Here we go through 10 single layers that contain bromine, calculating the ionisation energy of one at a time with PBE+D3(BJ) in GPAW 26.7.0, until one reaches 6.057 eV within 0.060 eV. Here are the band gaps of the candidates, from calculations done before.

| candidate | band gap (eV) |
|---|---|
| ZnCdBr4 | 3.35 |
| SbBrO | 1.78 |
| CdBr2 | 3.29 |
| GaAgBr4 | 1.41 |
| GaSBr | 1.41 |
| Re3Te2Se2Br | 0.73 |
| CuTeBr | 0.77 |
| Mg2BrCl3 | 5.62 |
| TiBrN | 0.62 |
| SbBr3 | 2.47 |

Earlier work on single layers that contain bromine shows that their ionisation energies mostly grow with their band gaps, so the band gap of a candidate is a fair guide to its ionisation energy.

First we calculate SbBr3 and obtain 6.663 eV. Since the value is too high, we move to GaAgBr4, which has a smaller band gap (1.41 eV). The result is 6.024 eV. The search ends here, since this crystal is the one sought.